At which pressure does ScGaO3 (R3c) have a volume per atom of 10.56 Å³? We accept a deviation of 0.03 Å³. The calculations use PBEsol in CP2K 2026.2. Pick the setting from this list: 0, 2.5, 5, 7.5 and 10 GPa. Other values cannot be run.

We start at 0 GPa. The result is 10.70 Å³. With 5 GPa we get 10.43 Å³. We chose this setting because the last value was too high and pressure lowers the volume per atom. From the last two runs, a straight line points to about 2.6 GPa. We use 2.5 GPa, the nearest available setting. The result is 10.56 Å³. This is close enough to 10.56 Å³. We stop after three runs.